**A worked example: the density of CrGeTe2 (Pnnm) as a function of the biaxial strain in the (001) plane**

Suppose we need the density of CrGeTe2 (Pnnm) to be 6.144 g/cm³, to within 0.008 g/cm³. At which biaxial strain in the (001) plane does that happen? Calculations with PET-OMat-S in UPET 0.3.1 can tell us. Keep in mind that runs can only be done at the following settings: -0.8, 0, +0.8 and +1.6 %.

At 0 %, the first run comes out at 6.096 g/cm³. So far the value is too low. Since stretching a crystal usually lowers its density, the next setting should lie on the side this points to, so we try -0.8 %. It gives 6.145 g/cm³.

We are now within the tolerance, which ends the search after two runs. By interpolating between the runs, we estimate that exactly 6.144 g/cm³ is reached at about -0.784 %.